## Density of MgGeO3 (Pnma) versus biaxial strain in the (001) plane: search for a target value

We search for the biaxial strain in the (001) plane that brings the density of MgGeO3 (Pnma) to 5.298 g/cm³, within 0.006 g/cm³, using LDA calculations in CP2K. Calculations are available only at -0.5, 0, +0.5 and +1 %.

The first run, at 0 %, gives 5.339 g/cm³. As the value is too high and stretching a crystal usually lowers its density, the next run uses +1 %. The result is 5.265 g/cm³. Fitting a straight line to the last two runs puts the target near +0.55 %. At +0.5 %, the nearest available setting, the result is 5.302 g/cm³. This is within tolerance of the target, 5.298 g/cm³, and the search ends after three runs.

The runs described above are collected below in the order performed.

| strain (%) | density (g/cm³) |
|---|---|
| 0 | 5.339 |
| 1 | 5.265 |
| 0.5 | 5.302 |